We want the share of Si replaced by Ga that brings the lattice parameter c of TiSi2 (Cmcm) to 3.5803 Å, allowing 0.0030 Å either way. Calculations with PBEsol in VASP settle this. Calculations are only available at the following settings: 0, 5, 12.5 and 25 %.

At 25 %, the first run gives 3.6150 Å.

A first run at the outermost setting gave a value that was too high. The only way to go from there is toward the other end, so we tried 12.5 % next and got 3.5810 Å.

This is close enough to the target of 3.5803 Å, and the search ends after two runs.